Choosing the biaxial strain in the (001) plane for Ta6AlAg (Pm-3) to reach a set mean nearest-neighbour distance

We want to find the biaxial strain in the (001) plane at which Ta6AlAg (Pm-3) has a mean nearest-neighbour distance of 2.6250 Å, allowing a tolerance of 0.0010 Å. The calculations use LDA in GPAW 26.7.0. The calculations are restricted to the following settings: -0.75, 0, +0.75 and +1.5 %.

At +0.75 %, the starting point, the result is 2.6302 Å.

Because stretching a crystal usually moves its atoms apart, a result that is too high tells us which side of the range to try next. We therefore choose -0.75 % and obtain 2.6144 Å.

Based on a linear estimate through the last two runs, the target should lie at about +0.26 %. At 0 %, the nearest available setting, the result is 2.6253 Å.

This is within the tolerance of the target, so the search ends here.